A target mean nearest-neighbour distance among crystals that contain gallium

Target: a mean nearest-neighbour distance of 2.5293 Å, within 0.0200 Å, among 9 crystals that contain gallium. Candidates were calculated one by one with MACE-MPA-0 in MACE.

Known values of the mean atomic mass for the candidates are as follows.

| candidate | mean atomic mass (u) |
|---|---|
| Gd2AlGaO6 (Cm) | 50.7 |
| Al2Ga2PN3 (Cm) | 33.3 |
| GaNi3 (Cu3Au type) | 61.5 |
| ScGa3In2N6 (Pm) | 47.3 |
| Ga2Fe3Ag3 (Pmmm) | 78.8 |
| Al2Ga4As3P3 (Cm) | 54.2 |
| AlGaO3 (R-3c) | 28.9 |
| PrGaO3 (cubic perovskite) | 51.7 |
| AlGaInAs3 (P3m1) | 72.7 |

For crystals that contain gallium, earlier results show that a higher mean atomic mass mostly goes with a larger mean nearest-neighbour distance. The choice of candidate follows this.

The first candidate is Gd2AlGaO6, with a mean nearest-neighbour distance of 1.9607 Å. Since the value falls short, we chose Ga2Fe3Ag3, with a higher mean atomic mass of 78.8 u, and obtained 2.6479 Å. A linear estimate from the last two points suggests a mean atomic mass near 74.0 u. The closest remaining candidate is AlGaInAs3, at 72.7 u, giving 2.5149 Å. So this is the one, and the search is complete after three runs.